At which share of Ga replaced by Be does the lattice parameter c of Ga3SbAs2 (Cm) reach 11.77 Å, within 0.01 Å? Calculations with MACE-MPA-0 in MACE answer this. Runs can only be done at 0, 5.56, 8.33 and 16.67 %. Nothing in between is available.

Starting at 16.67 %, the calculation returns 11.70 Å. Run 1 was at an end of the available range. The value was too low. The search continues on the one remaining side. Setting 8.33 % gives 11.78 Å. The target of 11.77 Å is met within the tolerance, and the search finishes after two runs. For exactly 11.77 Å, interpolation between the runs suggests about 9.37 %.